Among 15 crystals that contain barium, the aim is a minimum direct gap of 1.75 eV within 0.20 eV. Candidates are calculated one after another with optB86b-vdW in VASP 6.6.1. All calculations use structures relaxed beforehand with PBEsol. The mean atomic mass, already known, is listed for each candidate below.

```
candidate          structure  mean atomic mass (u)
BaCSNCl               P2_1/m                  46.2
BaCaTi2O6                R3m                  36.9
Ba3Y2O6               I4/mmm                  62.3
Ba2GeSnF12              C2/m                  43.4
Ba2SO                   R-3m                  80.7
BaTiO3      cubic perovskite                  46.6
Ba3Sc2O6              I4/mmm                  54.4
Ba3In2O6              I4/mmm                  67.1
BaZrO3      cubic perovskite                  55.3
Ba3BPO3             P6_3/mmc                  62.7
Ba2GePbF12              C2/m                  48.9
Ba2SiGeF12              C2/m                  37.7
Ba2TiOF6                  Cc                  45.3
BaCaS2                  R-3m                  60.4
Ba2GeSnO6             P4/mmm                  56.2
```

In earlier results for crystals that contain barium, those with a higher mean atomic mass were mostly the ones with a smaller minimum direct gap. This is used to pick the next candidate. The search begins with Ba3In2O6, which gives 1.48 eV. The next candidate, Ba3Y2O6, has a lower mean atomic mass (62.3 u), as the last result was too low. It gives 2.61 eV. According to a straight line through the last two results, the target corresponds to a mean atomic mass near 66.0 u. Ba3BPO3, whose mean atomic mass of 62.7 u is closest among those left, yields 1.68 eV. The target of 1.75 eV is met within the tolerance by this crystal, and no further candidates are needed.